Which of 12 crystals that contain magnesium has a formation energy of -0.54 eV/atom, within 0.06 eV/atom? We calculate the formation energy with vdW-DF-cx in SIESTA 5.4.2, one candidate after another. For each candidate, the volume per atom is already known from earlier calculations:

| candidate | volume per atom (Å³) |
|---|---|
| Mg3Zn2CdSe6 (P3m1) | 25.630 |
| MgZnSeS (P3m1) | 23.402 |
| Mg6Se5S (P3m1) | 26.520 |
| Mg5Zn2S7 (Immm) | 17.589 |
| MgZn3Te4 (P3m1) | 30.685 |
| Mg2ZnCdTe4 (Cm) | 33.346 |
| Mg2CdSn2S5 (I4/mmm) | 21.286 |
| MgZnAl2Ga2O8 (Imm2) | 10.205 |
| MgSiAs2 (Pna2_1) | 24.055 |
| SrMgGe (half-Heusler) | 28.714 |
| Na2MgCd (P6_3/mmc) | 27.257 |
| Mg2Zn3CdO6 (Cm) | 12.806 |

For crystals that contain magnesium, earlier results link a larger volume per atom to a mostly higher formation energy, and the search relies on this link.

We calculate MgZn3Te4 first and obtain -0.41 eV/atom. To bring the result down, we take a crystal with a smaller volume per atom, namely SrMgGe at 28.714 Å³. Its result is -0.51 eV/atom. The value lies within the tolerance, so this is the crystal in question and no further candidates need checking.